## Tuning the pressure to reach a chosen density in ZrTaSiC (R3m)

Take ZrTaSiC (R3m). We change its pressure until the density is 8.93 g/cm³, within 0.02 g/cm³. The calculations are PBEsol, done in SIESTA. Nothing between the listed points is computed. The available settings are 0, 3, 6 and 9 GPa.

We start at 0 GPa. The result is 8.78 g/cm³. The value came out too low. What we know is that pressure raises the density. So 6 GPa is the sensible next step. It gives 9.06 g/cm³.

A linear estimate from the last two points puts the target near 3.2 GPa. We run at 3 GPa, the closest available setting. That gives 8.93 g/cm³. That result falls inside the tolerance. The search ends here, with three runs in total.